## Selecting from crystals that contain fluorine by Fermi velocity

The question is which of 12 crystals that contain fluorine reaches a Fermi velocity of 5.220 ×10⁵ m/s, with a tolerance of 0.200 ×10⁵ m/s. Candidates are calculated individually with r2SCAN in VASP. All structures had previously been relaxed with PBEsol. Known values of mean atomic mass for all candidates are listed here.

| candidate | mean atomic mass (u) |
|---|---|
| AgF (rock salt) | 63.43 |
| NbSe2F (P4/mmm) | 67.46 |
| Pb2SbF (P4/mmm) | 138.79 |
| Ni2NF (R3m) | 37.60 |
| SnPbPF (Amm2) | 93.97 |
| SnSbF (P-6m2) | 86.49 |
| Ni2NF (P-4m2) | 37.60 |
| SnBiF (P-6m2) | 115.56 |
| La2CF (R-3m) | 77.21 |
| Co2PF (R-3m) | 41.96 |
| Zn2PF (R-3m) | 45.18 |
| SnPF (P-6m2) | 56.23 |

Earlier results for crystals that contain fluorine show that those with a higher mean atomic mass mostly have a higher Fermi velocity. This guides the choice of the next candidate. SnPF is calculated first and gives 9.678 ×10⁵ m/s. The result is too high, so the next candidate has a lower mean atomic mass: Ni2NF (R3m), at 37.60 u. It gives 1.916 ×10⁵ m/s. Fitting a straight line to the last two points gives a target mean atomic mass near 45.53 u. Zn2PF, with 45.18 u, is the nearest candidate left and gives 5.047 ×10⁵ m/s. This is within the tolerance. The search ends after three runs with this crystal.